**Finding a crystal with a target minimum direct gap among crystals that contain sulfur**

The task is to pick, from 12 crystals that contain sulfur, a crystal whose minimum direct gap is 1.80 eV, within 0.08 eV. The minimum direct gap is computed with r2SCAN in VASP 6.6.1, one candidate after another. For the structures themselves, a relaxation with PBEsol was done first, and these calculations start from it.

The table below lists the mean atomic mass of each candidate, which is known in advance.

```
candidate,mean atomic mass (u)
Cd2SeS (R-3m),84
In2HgS4 (spinel),80
Ge3PbS4 (Cm),69
Cd4Se3S (Cm),90
Cd6TeSeS4 (P3m1),84
HgPbSeS (P3m1),130
TaNbAl2S8 (C2),49
Sr3SO2 (P-3m1),54
ZrHfTi2S8 (P422),52
Mg4Te2SeS (Amm2),58
ZnPbSeS (R3m),96
LiZr2BiS6 (Pmm2),59
```

For crystals that contain sulfur, earlier results show that those with a higher mean atomic mass mostly have a smaller minimum direct gap. That helps decide which candidate to try next.

1. I started with Sr3SO2, whose minimum direct gap comes out as 3.12 eV.
2. That is too high, so the next candidate should have a higher mean atomic mass: Cd4Se3S, with 90 u. It gives 1.23 eV.
3. A linear estimate based on the last two results points to a mean atomic mass of around 79 u. I took In2HgS4, whose mean atomic mass of 80 u is closest, and got 1.29 eV.
4. The value is below the target. A crystal with a lower mean atomic mass is needed, so I took Ge3PbS4 (mean atomic mass of 69 u), and it gives 1.35 eV.
5. That falls short, so the next candidate is Mg4Te2SeS, with a lower mean atomic mass of 58 u. Its result is 2.40 eV.
6. Fitting a straight line to the last two results suggests a mean atomic mass of about 64 u. Among the remaining candidates, LiZr2BiS6 (59 u) is nearest, and it gives 1.73 eV.

That is within tolerance, so this crystal is the answer to the search.